The aim is to identify which of 9 films that contain lanthanum has an ionisation energy of 5.626 eV, within 0.080 eV. The ionisation energy is calculated for one candidate at a time, using LDA in CP2K 2026.2. All calculations were performed on structures that had been relaxed beforehand with PBEsol.

The band gap of each candidate is known from earlier calculations and is listed below.

| candidate | crystal structure | film | band gap (eV) |
|---|---|---|---|
| La2MgTiO6(010) | P2_1/c | 8.4 Å | 3.00 |
| La5As4P(100) | Immm | 4.3 Å | 0.80 |
| KLaTiO4(100) | P4/nmm | 3.8 Å | 3.56 |
| NaLaCd4P4(100) | P2/m | 21.0 Å | 0.73 |
| KLaTi2O6(100) | I-42m | 5.5 Å | 3.05 |
| La2YCu3O6(110) | C2/m | 10.8 Å | 2.31 |
| LaSO(110) | Cmce | 8.0 Å | 1.81 |
| La2ScInO6(010) | P2_1/c | 11.3 Å | 2.67 |
| LaYSc2O6(010) | Cm | 6.9 Å | 2.72 |

Previous calculations on films that contain lanthanum show a tendency for the ionisation energy to be higher when the band gap is larger. This tendency informs the choice of the next candidate.

For KLaTi2O6(100), the first crystal considered, the calculation gives 5.332 eV. Being below the target, this result points to a crystal with a larger band gap. KLaTiO4(100), whose band gap is 3.56 eV, gives 5.631 eV. This is the crystal that was sought, and the search concludes here.